The aim is to find the share of Ge replaced by Si at which Pd2Ge (P-62m) has a lattice parameter a of 6.4993 Å, to within 0.0100 Å. Each run uses PET-OMAD-S in UPET 0.3.1. No setting other than 0, 33.3, 66.7 and 100 % is available for a run.

The search begins at 33.3 %, which gives 6.5566 Å.
This is too high, and one run does not show which direction to take. A second run at 66.7 % gives 6.5038 Å.
This is within the tolerance, and the search ends.